From a set of 14 crystals with the zinc-blende structure, a crystal with a shear modulus of 12 GPa, within 3 GPa, is to be found. For this, PBEsol calculations in the unnamed code are carried out on one candidate after another.

Values of the volume per atom from earlier calculations are available for all candidates and are collected below.

```
candidate  volume per atom (Å³)
CdS                        24.7
NbC                        13.8
InN                        15.5
CuBr                       21.8
TiC                        12.9
CuO                        11.0
TaC                        13.7
AgBr                       28.9
SnC                        15.9
ZnO                        11.8
GaBi                       31.8
HgTe                       34.5
HgS                        25.4
GaN                        11.4
```

Among crystals with the zinc-blende structure, earlier results indicate that a larger volume per atom mostly goes with a lower shear modulus. The search uses this as a guide. Beginning with InN, the calculation yields a shear modulus of 53 GPa. To bring the result down, a candidate with a larger volume per atom is needed. The next calculation is for HgS, with a volume per atom of 25.4 Å³, and gives 16 GPa. Because the result lies above the target, the choice falls on a crystal with a larger volume per atom, namely GaBi (31.8 Å³). The calculated value is 21 GPa. With GaBi, the search moved away from the target rather than toward it, in contradiction to the rule of thumb. Evidently more than the volume per atom is involved. The search is carried on from here. As the value is too high, a candidate with a larger volume per atom is selected, namely HgTe, with 34.5 Å³. Its result is 14 GPa. This lies within the tolerance, and the crystal is accordingly the one being looked for.